This search asks which of 12 crystals of space group P4/mmm that contain nitrogen has an elastic constant C44 of 87.01 GPa to within 4.00 GPa. Candidates are calculated one by one with MACE-MPA-0, using MACE.

Here are the formation energies of the candidates, from calculations done before.

| candidate | formation energy (eV/atom) |
|---|---|
| VFe3N | -0.193 |
| Li5MoAs2N | -0.458 |
| TaNbCN | -0.755 |
| VWN2 | -0.500 |
| YInN2 | -0.710 |
| ZrHf2TiC2N2 | -1.401 |
| ScInN2 | -0.803 |
| ZrVCN | -1.000 |
| TaCrN2 | -0.709 |
| LiAu2N | 0.209 |
| DyYN2 | -1.756 |
| ZrNbN2 | -1.341 |

The choice is guided by a trend seen in earlier results for crystals of space group P4/mmm that contain nitrogen: a higher formation energy mostly means a lower elastic constant C44.

First we calculate TaCrN2 and obtain 5.63 GPa. Since the value is too low, we move to ZrHf2TiC2N2, which has a lower formation energy (-1.401 eV/atom). The result is 170.10 GPa. From the last two results, a linear estimate suggests a formation energy of about -1.051 eV/atom. We take ZrVCN, the nearest remaining crystal at -1.000 eV/atom, and get 121.92 GPa. A straight line through the last two results puts the target at a formation energy of about -0.709 eV/atom. Of the crystals left, YInN2 comes nearest, at -0.710 eV/atom, and gives 85.98 GPa. The search ends here, since this crystal is the one sought.